Screening films that contain aluminium for a prescribed minimum direct gap

The aim is to find, among 11 films that contain aluminium, a crystal whose minimum direct gap equals 2.7 eV to within 0.1 eV. Candidates are evaluated successively by PBE calculations with VASP 6.6.1.

The mean nearest-neighbour distance of each candidate, known from earlier calculations, is listed below.

| candidate | crystal structure | film | mean nearest-neighbour distance (Å) |
|---|---|---|---|
| Al3In2N5(11-20) | – | 8 Å, In at the surface | 1.9400 |
| Al2Ga3Sb3As2(11-20) | R3m | 8.5 Å | 2.5703 |
| AlGa3As2P2(010) | Cm | 8.0 Å | 2.3867 |
| AlN(110) | zinc blende | 6.2 Å | 1.8318 |
| Al2GaAs2P(100) | I-4m2 | 8.0 Å | 2.4114 |
| Al5GaAs4P2(010) | Cm | 12.0 Å | 2.4052 |
| Al2InSb3(010) | Imm2 | 13.5 Å | 2.7157 |
| Al2CO(11-20) | P-6m2 | 10.4 Å | 1.9505 |
| Al4GaSbAs4(11-20) | R3m | 4.1 Å | 2.4457 |
| AlInS3(10-10) | R-3 | 5.5 Å | 2.2731 |
| AlInP2(11-20) | R3m | 4.1 Å | 2.3652 |

For films that contain aluminium, prior data suggest that the mean nearest-neighbour distance and the minimum direct gap move in opposite directions: a larger mean nearest-neighbour distance mostly coincides with a smaller minimum direct gap. This relation is used to guide the search. For the first candidate, AlGa3As2P2(010), the calculation yields 1.6 eV. The value lies below the target. The next candidate, Al3In2N5(11-20), has a smaller mean nearest-neighbour distance of 1.9400 Å and gives 1.1 eV. For Al3In2N5(11-20), the value departed from the target against expectation, so the mean nearest-neighbour distance alone does not determine the outcome. The search proceeds nonetheless. With the result too low, AlN(110) is selected for its smaller mean nearest-neighbour distance (1.8318 Å). Its calculated value is 2.7 eV. This crystal is therefore the one sought, and the search ends after three runs.